For TiSiC2 (P3m1), the surface energy depends on the thickness of a film with (11-20) faces. This search finds the thickness of a film with (11-20) faces that gives a surface energy of 1.863 J/m², within 0.006 J/m². The calculations are done with PBE in CP2K. Only the settings 4.9, 6.5, 8.1 and 9.7 Å are available for runs.

The starting setting is 4.9 Å. The calculated value there is 2.032 J/m². With 6.5 Å, the second run gives 1.880 J/m². It is chosen because the first run, made at the end of the range, gave a value that is too high. Only one side of the range was left to search.

The change moved the value toward the target without reaching it. The next run continues in the same direction, at 8.1 Å. It gives 1.865 J/m². This value, 1.865 J/m² at 8.1 Å, lies within the tolerance. The search is complete after three runs.

The runs described above are listed below in chronological order.

| thickness (Å) | surface energy (J/m²) |
|---|---|
| 4.9 | 2.032 |
| 6.5 | 1.880 |
| 8.1 | 1.865 |